Which of 13 crystals of two elements has a minimum direct gap of 6.780 eV, within 0.300 eV? I calculate the minimum direct gap with SCAN in GPAW, one candidate at a time. For the structures, I used the result of a relaxation with PBEsol done before these runs.

Below, each candidate is listed with its mean atomic mass, which I already have.

| candidate | mean atomic mass (u) |
|---|---|
| Li2Te (antifluorite) | 47.16 |
| AlN (zinc blende) | 20.49 |
| Si3N4 (I-43d) | 20.04 |
| SnO2 (P6_222) | 50.24 |
| GaN (wurtzite) | 41.87 |
| SiO2 (I4_1/amd) | 20.03 |
| RuGe (P2_13) | 86.85 |
| RuGe (zinc blende) | 86.85 |
| CO2 (P6_222) | 14.67 |
| Cs2Pt (P6_3/mmc) | 153.63 |
| BaS (rock salt) | 84.70 |
| SnO2 (Imma) | 50.24 |
| SiO2 (P3_221) | 20.03 |

For crystals of two elements, earlier results link a higher mean atomic mass to a lower value of minimum direct gap in most cases. I pick candidates with this in mind.

The first candidate is Li2Te, with a minimum direct gap of 3.893 eV.

Too low, so I move to a lower mean atomic mass and pick CO2 (14.67 u). The result is 7.066 eV.

The result lies within the tolerance, so this crystal is the one sought.